A search among crystals that contain oxygen for a given minimum direct gap

Among 15 crystals that contain oxygen, a crystal is sought whose minimum direct gap lies within 0.200 eV of 7.678 eV. The minimum direct gap is obtained candidate by candidate from GLLB-SC calculations in GPAW 26.7.0. Prior to these calculations, the crystal structures had been relaxed with r2SCAN+D3(BJ). The table below gives the known mean atomic mass for every candidate.

| candidate | structure | mean atomic mass (u) |
|---|---|---|
| RuO4 | C2/c | 33 |
| AsPO4 | Pnma | 28 |
| PbO | P4/nmm | 112 |
| AgCNO | P2_1/m | 37 |
| H2SeO3 | P1 | 21 |
| Sb2O3 | Fd-3m | 58 |
| ZnH2O2 | P-3m1 | 20 |
| AgNO2 | Imm2 | 38 |
| BaO | P4/nmm | 77 |
| ZnSn3O4 | I4mm | 61 |
| H2O | P4_2nm | 6 |
| NbCl3O | P-42_1m | 43 |
| As2O3 | Fd-3m | 40 |
| ZnSn5O6 | Pmm2 | 63 |
| CdSnO2 | P4mm | 66 |

Earlier results for crystals that contain oxygen show that those with a higher mean atomic mass mostly have a smaller minimum direct gap, and this guides the choice of candidates.

The first candidate is As2O3, whose minimum direct gap comes out as 6.623 eV. The last result is too low, so a crystal with a lower mean atomic mass was taken next: AsPO4, with a mean atomic mass of 28 u. It gave 7.740 eV. This identifies the crystal sought, and no further candidates need to be examined.